Target band gap among crystals that contain magnesium

Calculations with LDA in GPAW 26.7.0 are made one candidate at a time to find which of 12 crystals that contain magnesium has a band gap of 1.386 eV, within 0.090 eV.

The mean nearest-neighbour distance of each candidate is known from earlier calculations and is listed below.

```
candidate              mean nearest-neighbour distance (Å)
Mg2ZnCu3 (R-3m)                                       2.56
MgSe (NiAs type)                                      2.70
MgZn3O4 (Pm-3m)                                       2.10
BaMg2Sb2 (P-3m1)                                      2.97
LiMg2 (P-6m2)                                         3.01
CsNaMgSe2 (P-4m2)                                     2.89
Mg2HfGeO6 (R3)                                        1.94
MgInNi2 (Heusler)                                     2.60
Mg4Te2SeS (P-42m)                                     2.55
MgZn4CdO6 (R3)                                        1.95
MgAgPdSn (F-43m)                                      2.80
MgAgSn (half-Heusler)                                 2.75
```

Among crystals that contain magnesium, those with a larger mean nearest-neighbour distance have mostly had a smaller band gap in earlier results, and the search uses this as a guide. Candidate 1 is LiMg2, and the result is 0.000 eV. The value lies below the target, so MgInNi2, whose mean nearest-neighbour distance is smaller at 2.60 Å, is calculated next. It gives 0.000 eV. With the result too low, the search turns to a smaller mean nearest-neighbour distance. MgZn3O4, with 2.10 Å, gives 1.399 eV. This crystal therefore meets the criterion, and the search stops after three runs.